To establish the strain along [110] under uniaxial stress that gives AlSb (zinc blende) a minimum direct gap of 1.465 eV, within 0.005 eV, a series of PBEsol calculations is run in PySCF. Calculations are available only at -2.4, -1.6, -0.8 and 0 %.

At -0.8 %, the starting point, the calculation gives 1.541 eV. The value lies above the target, but with only one point the direction in which to proceed is undetermined. A run at -1.6 % gives 1.508 eV. The last two results, joined by a straight line, point to about -2.64 %. The nearest available setting is used, at -2.4 %, and gives 1.465 eV. The value is thus close enough to the target of 1.465 eV, and the search concludes.